Locating a prescribed density of states near the Fermi level within a set of crystals of space group Pm-3m

Out of 16 crystals of space group Pm-3m, one is sought whose density of states near the Fermi level equals 0.38 states/eV per atom within 0.03 states/eV per atom. The density of states near the Fermi level is computed candidate by candidate with PBEsol in the unnamed code.

The volume per atom of every candidate is known from earlier calculations. The following table collects these values.

```
candidate  volume per atom (Å³)
La3GaO                     24.1
Y3GaO                      20.0
Hf3VN4                     10.9
Ti4BN3                      9.7
La3InN                     26.0
LuRh3B                     14.0
ZrHf3N4                    11.5
Hf4CN3                     11.6
Y3ScO                      22.1
CdNi3P                     14.1
LaRh3B                     15.1
La3ScO                     25.5
TiTa3C4                    10.7
Ru4N                       12.3
VO                          9.7
Sr3MgO                     28.7
```

Among crystals of space group Pm-3m, the volume per atom and the density of states near the Fermi level mostly rise together, according to earlier results. The search uses this relation.

First, La3InN is examined. Its density of states near the Fermi level is 0.50 states/eV per atom.

The value exceeds the target, so the search moves to a smaller volume per atom. The next candidate, La3GaO, has 24.1 Å³. It yields 0.63 states/eV per atom.

The result for La3GaO moved away from the target, against the rule of thumb. The volume per atom is therefore not all that counts. The search goes on. Since the result is too high, a candidate with a smaller volume per atom is chosen. Y3GaO has a volume per atom of 20.0 Å³ and gives 0.52 states/eV per atom.

A linear estimate from the last two results places the target near a volume per atom of 14.8 Å³. The closest remaining candidate is LaRh3B, at 15.1 Å³. Its result is 0.72 states/eV per atom.

For LaRh3B, the value moved the wrong way. The volume per atom alone does not determine the result. Further candidates are examined. Since the result is too high, a candidate with a smaller volume per atom is chosen. Ti4BN3 has a volume per atom of 9.7 Å³ and gives 0.36 states/eV per atom.

With this result the sought crystal is found. The search is complete.